We seek the pressure at which SrRuO3 (cubic perovskite) has a density of 6.452 g/cm³, to within 0.020 g/cm³, and determine it with MACE-MPA-0 calculations in MACE. Calculations are available only at the following settings: 0, 2.5, 5, 7.5 and 10 GPa.

The first run, at 2.5 GPa, gives 6.318 g/cm³. It helps here to recall that pressure raises the density. The value obtained so far is too low, so the next run uses 5 GPa, on the side this indicates, and yields 6.402 g/cm³.

A straight line through the last two points meets the target at about 6.5 GPa. The nearest available setting, 7.5 GPa, yields 6.483 g/cm³. No available setting reaches 6.452 g/cm³ within the tolerance. The target lies between the results for the neighbouring settings 5 GPa and 7.5 GPa, but neither result is close enough. The closer of the two is 7.5 GPa, with 6.483 g/cm³. A straight line between the two results reaches the target at about 6.5 GPa.